Finding the pressure that gives NaBr (rock salt) the wanted lattice parameter a

At what pressure does NaBr (rock salt) reach a lattice parameter a of 5.7434 Å, within 0.0060 Å? To find out, I run calculations with PBEsol+D3(BJ) in Quantum ESPRESSO 7.5. Runs are possible only at the following settings: 0, 0.5, 1, 1.5 and 2 GPa.

The run at 0 GPa comes out at 5.8125 Å. So far the result is too high. It is known that pressure usually shortens the lattice parameters. That points to 1 GPa as the next setting, and it gives 5.7425 Å.

The result is within the tolerance, so no further runs are needed. The search took two runs in total. To reach exactly 5.7434 Å, the interpolation between runs suggests about 0.987 GPa.